At what share of In replaced by Al does InN (wurtzite) have a mean nearest-neighbour distance of 2.1938 Å, to within 0.0100 Å? I find out with calculations in MACE, using MACE-MPA-0. For this question I am restricted to runs at 0, 16.7, 66.7, 83.3 and 100 %.

I start at 16.7 % and obtain 2.0658 Å.

The value is below the target. A single run does not tell me the direction, so I try 66.7 % next and get 1.9490 Å.

The last step went the wrong way, so I turn to 0 %, on the other side. It gives 2.1882 Å.

With 2.1882 Å at 0 %, the target of 2.1938 Å is met. The search took three runs.